Matching a set mean nearest-neighbour distance within crystals of space group C2/m

The task is to find, among 13 crystals of space group C2/m, the one with a mean nearest-neighbour distance of 2.22 Å within 0.03 Å. Calculations with PBEsol in VASP treat the candidates one by one. Each candidate comes with a known mean atomic mass, given below.

```
candidate     mean atomic mass (u)
CdSnO3                        55.8
ZrTi7N8                       33.6
CoAgAu2                      140.2
IrRu                         146.6
Sc2GaInN4                     41.3
Li4HgGeO4                     36.5
Hf2Ti3N5                      57.1
SrBiO3                        68.9
Sr3Nb4Pb3S16                  68.0
Li3Co2AuO6                    36.0
In2BiSbSe4                   109.5
GaInTe3                      113.5
HfAg2PbS4                     91.2
```

For crystals of space group C2/m, earlier results link a higher mean atomic mass to a larger mean nearest-neighbour distance in most cases. The choice of the next candidate follows this trend.

Starting with CdSnO3, the search obtains 2.05 Å. The result falls short of the target. The search moves to a higher mean atomic mass and takes SrBiO3 (68.9 u), which gives 2.22 Å. This crystal meets the target of 2.22 Å, so no further candidate follows.